### Ge3Sn (P-6m2): the biaxial strain in the (0001) plane required for a given density

For Ge3Sn (P-6m2), the biaxial strain in the (0001) plane was sought at which the density equals 5.509 g/cm³, within 0.020 g/cm³. The answer was obtained from r2SCAN calculations in GPAW 26.7.0. The answer has to be looked for among -2, -1, 0, +1 and +2 %, since runs are possible at these settings only.

The search was started at +2 %, where 5.249 g/cm³ was obtained.
It is known that stretching a crystal usually lowers its density. With the current value too low, the search was therefore moved to 0 %, where 5.422 g/cm³ was found.
From a straight line through the last two runs, the target is expected at about -1.0 %. The closest available setting is -1 %, and it gave 5.511 g/cm³.
With this result the target of 5.509 g/cm³ is reached within the tolerance, and the search was ended after three runs.